## Control of the minimum direct gap of Ge3Sn3N8 (Pm) by biaxial strain in the (001) plane

The target is a minimum direct gap of 0.785 eV ± 0.005 eV for Ge3Sn3N8 (Pm). The required biaxial strain in the (001) plane is found from PBEsol runs in Quantum ESPRESSO. Calculations are available only at 0, +1, +2 and +3 %.

A first calculation at 0 % yields 0.810 eV. The first run, at an extreme setting, gave a value too high, so only settings on one side remain. +1 % is next and gives 0.788 eV. This is within tolerance of the target, and no further runs are needed.